The aim is to find the thickness of a film with (110) faces that brings the minimum direct gap of Ca3BN3 (P4/mmm) to 1.91 eV within 0.01 eV. We calculate this with HSE06@PBE in GPAW 26.7.0. The calculations start from structures relaxed with PBE. We compute this quantity only at 5.1, 7.6, 10.1 and 12.6 Å.

A first calculation at 7.6 Å gives 1.87 eV. A second run at 5.1 Å gives 1.90 eV. It is needed because the first value is too low and one run does not show which way to move. This result lies within the tolerance, and the search ends.